# Matching a desired mean nearest-neighbour distance across crystals of space group R3m

We sought which of 9 crystals of space group R3m has a mean nearest-neighbour distance of 2.152 Å, within 0.020 Å, calculating the mean nearest-neighbour distance one candidate at a time with r2SCAN in the unnamed code.

Each candidate's mean atomic mass, known in advance, is listed below.

```
candidate    mean atomic mass (u)
Y2ScInN4                     49.2
ZrSi4C5                      26.4
Si2GeSn                      61.9
Zn5Cd2Se7                    78.9
ZnCd4Te3Se2                 105.6
Si7Sn3                       55.3
In2CuAu2Sb                  134.8
BiSb                        165.4
GaBSb2                       81.0
```

In earlier results for crystals of space group R3m, crystals with a higher mean atomic mass mostly had a larger mean nearest-neighbour distance as well, which guides the selection here.

Calculated first, Si7Sn3 has a mean nearest-neighbour distance of 2.449 Å. Being too high, this led us to a candidate with a lower mean atomic mass, namely ZrSi4C5 (26.4 u), for which the calculation gives 1.915 Å. On a linear estimate from the two most recent results, the target corresponds to a mean atomic mass near 39.2 u. The closest remaining candidate is Y2ScInN4, at 49.2 u. Its result is 2.349 Å. The search therefore concludes without finding a suitable crystal. According to the guiding rule and the values obtained so far, the mean atomic mass of the wanted crystal should lie between 26.4 u and 49.2 u, but every untried candidate lies outside this window. The nearest value, 2.349 Å, was found for Y2ScInN4.